**Finding the thickness of a film with (110) faces at which GaP (zinc blende) reaches a target band gap**

We look for the thickness of a film with (110) faces at which GaP (zinc blende) has a band gap of 1.788 eV. A difference of 0.040 eV is allowed. The runs use PBEsol in Quantum ESPRESSO. The choice is limited to 3.8, 7.7, 11.5 and 15.4 Å. A run at a setting in between is not possible.

At 7.7 Å, the first run gives 1.117 eV. The result is too low, and one run cannot tell us which way to move. At 15.4 Å we get 0.989 eV.

The direction was wrong. We turn around and try 3.8 Å. It gives 1.764 eV. That is within the tolerance, so the search stops here.

The table below lists all runs in the order they were made.

\begin{tabular}{lr}
\hline
thickness (Å) & band gap (eV) \\
\hline
7.7 & 1.117 \\
15.4 & 0.989 \\
3.8 & 1.764 \\
\hline
\end{tabular}